# Finding the share of Ge replaced by Si that gives Ge2N2O (Cmc2_1) a set volume per atom

VASP calculations with PBE guide the search. The target is a volume per atom of 13.229 Å³ for Ge2N2O (Cmc2_1), within 0.100 Å³. We vary the share of Ge replaced by Si. We can run the calculation only at 0, 25, 50, 75 and 100 %.

The first run, at 100 %, gives 12.175 Å³.

With the first run placed at the extreme end of the range and its result too low, the search could only move in one direction. 50 % was therefore tried next, giving 13.159 Å³. The result is within the tolerance, so no further run is needed.